In this exercise, the transverse speed of sound of 12 crystals that contain tin is calculated one candidate at a time, using MACE-MPA-0 in MACE, until one comes within 0.090 km/s of 1.349 km/s. Earlier calculations give the mean nearest-neighbour distance of each candidate, as listed in the table below.

| candidate | mean nearest-neighbour distance (Å) |
|---|---|
| CsKSnH6O6 (R3) | 1.3137 |
| ZnCdSn2Sb4 (I-4) | 2.7410 |
| Sn2Sb2O7 (P2_1/c) | 1.9735 |
| Cu2Ag10Sn3Sb (Pm) | 2.9006 |
| Ni3Ag2Sn2 (Cm) | 2.5548 |
| CuAgAu4Sn6 (P3m1) | 2.7998 |
| Al2SiSnO6 (R3) | 1.8940 |
| TiGe2SnO6 (R3m) | 1.9566 |
| Mg4SiSnO8 (C2/m) | 1.9190 |
| Si3GeSn2 (I-4m2) | 2.5262 |
| MnSnO3 (R3c) | 2.0909 |
| SiSn (zinc blende) | 2.6073 |

Among crystals that contain tin, a larger mean nearest-neighbour distance has mostly gone with a lower transverse speed of sound in earlier results. This helps us decide which candidate to try.

The search begins with SiSn, for which the result is 2.420 km/s.

This is too high, so the next candidate should have a larger mean nearest-neighbour distance: Cu2Ag10Sn3Sb, with 2.9006 Å. It gives 1.308 km/s.

As this falls within the tolerance, the search ends with this crystal, after two runs in total.